### Pressure required for a target density in MoTeO6 (P4/mmm)

For MoTeO6 (P4/mmm), the pressure giving a density of 4.886 g/cm³, within 0.007 g/cm³, was sought. The runs used PBEsol in VASP. Runs were available for 0, 1.5, 3 and 6 GPa, and only for these.

The run at 1.5 GPa came first and yielded 4.921 g/cm³. It is known that pressure raises the density. With the value too high, 0 GPa was chosen next and gave 4.884 g/cm³. Since this met the target within the tolerance, the search was complete after two runs.